Goal: an in-plane stress of 4.4 GPa (tolerance 0.6 GPa) for K3TaNb2O9 (Cm), by adjusting the biaxial strain in the (100) plane. Method: PBEsol in VASP. Only the settings -2, -1, +1 and +2 % are open to me for calculations.

I started at +1 % and obtained 2.6 GPa.

The value so far is too low. Since more stretching needs more tensile stress, I moved to +2 %, which gave 4.8 GPa.

The result lies within the tolerance of the target, so no further runs are needed.